We want to know at which biaxial strain in the (0001) plane the volume per atom of BaSrO2 (R-3m) reaches 19.01 Å³, within 0.06 Å³. We answer this with PBE calculations in VASP. Runs are available at -4.5, -3, -1.5 and 0 % and at no other settings.

Starting at 0 %, we get a result of 19.82 Å³. The value obtained so far is too high. Since stretching a crystal usually gives it more volume, the next run uses -3 %, which gives 19.02 Å³. With this result inside the tolerance, we stop after two runs.